**Finding the biaxial strain in the (0001) plane that gives InCuP2Se6 (P-31c) a chosen mean nearest-neighbour distance**

For InCuP2Se6 (P-31c), we want the biaxial strain in the (0001) plane that gives a mean nearest-neighbour distance of 2.319 Å within 0.001 Å. Calculations with PBE+D3(BJ) in VASP settle this. Keep in mind that runs can be done only at -0.75, 0, +0.75 and +1.5 %.

The first run, at 0 %, gives 2.314 Å.
The value so far is too low. Since stretching a crystal usually moves its atoms apart, the next run uses +0.75 %, which gives 2.319 Å.
That is within the tolerance, which ends the search after two runs.